The aim was to find the biaxial strain in the (0001) plane that brings the minimum direct gap of ZnS (wurtzite) to 2.833 eV, within 0.020 eV. The calculations used r2SCAN+D3(BJ) in VASP 6.6.1. The crystal structures had been relaxed beforehand with a different method, PBEsol. Runs can be performed at 0, +1, +2 and +3 %, and at no other setting.

The starting point was +1 %, which gave 2.871 eV. The result exceeded the target. A second run at +3 % was needed to see which way to move, and it gave 2.667 eV. With the target between the results at +1 % and +3 %, the next run was placed at +2 %. It yielded 2.771 eV. The search ends without a suitable setting. The neighbouring settings +1 % and +2 % bracket the target of 2.833 eV. Both results lie outside the tolerance. The nearer result is 2.871 eV, obtained at +1 %. Linear interpolation places the target at about +1.4 %.